The target is a band gap of 2.477 eV for CdCO3 (R-3c), within 0.009 eV, and the setting to find is the biaxial strain in the (10-10) plane. The runs used PBE in VASP. The setup allows runs at -1.5, -0.75, 0, +0.75 and +1.5 % and at no other settings.

At 0 %, the first run gives 2.611 eV. The value lies above the target. To learn which way to go, a second run was made at -1.5 %, giving 2.664 eV. Wrong direction. The next run is at +0.75 %, on the opposite side, and gives 2.546 eV. From a straight line through the last two points, the target falls at about +2.07 %. At +1.5 %, the nearest setting, the result is 2.478 eV. This meets the target of 2.477 eV within the tolerance, and the search stops after four runs.

Below is each run mentioned so far, in the sequence in which it was carried out.

| strain (%) | band gap (eV) |
|---|---|
| 0 | 2.611 |
| -1.5 | 2.664 |
| 0.75 | 2.546 |
| 1.5 | 2.478 |